This search goes through 14 phosphorus-doped crystals that contain germanium to find a substitution energy of 0.530 eV, within 0.020 eV. We calculate the substitution energy with r2SCAN in GPAW for one crystal at a time.

We know the distance to the site's neighbours of each candidate from earlier calculations, and the table shows these values.

```
candidate  crystal structure                     defect  mean distance to neighbours (Å)
GeC                     P3m1  P-doped, cell of 30 atoms                            2.260
Si3Ge2                    Cm  P-doped, cell of 30 atoms                            2.373
Si3Ge                   P2/m  P-doped, cell of 32 atoms                            2.353
Ge                   diamond  P-doped, cell of 32 atoms                            2.434
Si3GeC2                I-4m2  P-doped, cell of 30 atoms                            2.238
Si7Ge                  P-43m  P-doped, cell of 32 atoms                            2.343
Si5Ge7                    R3  P-doped, cell of 24 atoms                            2.391
SiGe             zinc blende  P-doped, cell of 32 atoms                            2.349
Si5Ge2C3                  Cm  P-doped, cell of 30 atoms                            1.840
ZrHfGe2S2               P4mm  P-doped, cell of 24 atoms                            2.685
Si2Ge                   P3m1  P-doped, cell of 24 atoms                            2.361
Si5Ge2                  Imm2  P-doped, cell of 28 atoms                            2.349
SiGe5                   P3m1  P-doped, cell of 36 atoms                            2.437
Si4Ge                     Cm  P-doped, cell of 30 atoms                            2.363
```

Earlier results for phosphorus-doped crystals that contain germanium show that those with a larger distance to the site's neighbours mostly have a higher substitution energy, and this guides the choice of the next candidate.

1. A first calculation for P-doped Si4Ge yields 0.384 eV.
2. The result lies below the target. We therefore turn to P-doped Si5Ge7, whose distance to the site's neighbours of 2.391 Å is larger, and obtain 0.471 eV.
3. Since the value is too low, we choose P-doped SiGe5, with a larger distance to the site's neighbours of 2.437 Å. The calculation gives 0.534 eV.

So the search ends here, with the crystal it looks for.